Among 16 crystals of space group P2_1, one is sought whose mean nearest-neighbour distance is 2.3623 Å within 0.0400 Å. Calculations with PET-OMAD-S in UPET 0.3.1 are run on one candidate after another. The candidates and their known mean atomic mass are as follows.

| candidate | mean atomic mass (u) |
|---|---|
| Al2CoRu | 53 |
| SnSiO4 | 35 |
| Pt2AsN3 | 85 |
| ZnH4SN2 | 16 |
| Sc2V2AlGaAs2 | 55 |
| Pt2Bi3P | 175 |
| HfWO4 | 71 |
| Re2SiGe | 118 |
| ZrHfO4 | 56 |
| Zn3MoN4 | 44 |
| CoIrSiGe | 88 |
| CoMoGe2 | 75 |
| CoNiSi2 | 43 |
| Cd2SiGeN4 | 48 |
| Pt2Bi3As | 182 |
| Pt2Bi3Sb | 190 |

For crystals of space group P2_1, the mean atomic mass and the mean nearest-neighbour distance have mostly risen together in earlier results. So we pick candidates with that in mind. The first candidate is HfWO4. Its mean nearest-neighbour distance comes out at 2.0347 Å. That is below the target. A crystal with a higher mean atomic mass should help, so CoIrSiGe (88 u) is next, giving 2.3817 Å. This crystal meets the target, and we stop.